The biaxial strain in the (001) plane at which KNiF3 (cubic perovskite) reaches a desired mean nearest-neighbour distance

We look for the biaxial strain in the (001) plane that brings the mean nearest-neighbour distance of KNiF3 (cubic perovskite) to 2.209 Å, within 0.001 Å, using MACE-MPA-0 calculations in MACE. Only the settings -0.75, 0, +0.75 and +1.5 % are available for calculation.

Starting at 0 %, we get 2.203 Å. The value so far is too low. Since stretching a crystal usually moves its atoms apart, the next run moves to +0.75 %, which gives 2.206 Å.

A linear estimate from the last two results points to about +1.50 %. We run the closest setting, +1.5 %, and get 2.209 Å. That meets the target of 2.209 Å within the tolerance, so no further runs are needed.